**Matching a wanted elastic constant C12 within a set of crystals of space group P3m1 that contain iodine**

Which of 9 crystals of space group P3m1 that contain iodine has an elastic constant C12 of 10.5 GPa, within 2.0 GPa? The elastic constant C12 is calculated for one candidate at a time, with PET-OMat-S in UPET 0.3.1. The table below shows the formation energy for each candidate. The values come from earlier calculations.

```
candidate,formation energy (eV/atom)
Co2IN,0.351
CoNiPI,0.008
Ca2SbI,-1.273
MnCdPI,-0.080
Mg2AsI,-0.774
MnZnPI,-0.090
CuAuI2,-0.133
Zn2AsI,-0.198
Ba2SbI,-1.401
```

We choose candidates using a trend in earlier results for crystals of space group P3m1 that contain iodine. In these, the elastic constant C12 is mostly higher when the formation energy is higher.

We start with Ca2SbI, which gives 14.9 GPa. Too high. A crystal with a lower formation energy is next. Ba2SbI has −1.401 eV/atom and gives 10.2 GPa. This is the crystal we were looking for. No more candidates are needed.